**The density of CoIr3Ru2 (Amm2) as the strain along [100] under uniaxial stress is varied**

At which strain along [100] under uniaxial stress does the density of CoIr3Ru2 (Amm2) come to 17.29 g/cm³, within 0.02 g/cm³? We answered this with PBEsol calculations in VASP 6.6.1. Only -2, -1, 0, +1 and +2 % are available as settings for the runs.

Starting at 0 %, we obtain 17.47 g/cm³. The current result is too high. Because stretching a crystal usually lowers its density, the search moved to +2 %, which gave 17.29 g/cm³. The search stops here, since the result matches 17.29 g/cm³ within the tolerance.